At which pressure does the elastic constant C13 of CaCO3 (R-3c) reach 72 GPa, within 2 GPa? PBEsol calculations in VASP answer this. The set of possible settings consists of 0, 2.5, 5 and 7.5 GPa and nothing in between.

At 0 GPa, the first calculation yields 60 GPa. Since the first run sits at the end of the range and falls short, the next step goes the only way left. We try 2.5 GPa and obtain 72 GPa. This matches the target 72 GPa within the tolerance, so no further run is needed. The search uses two runs.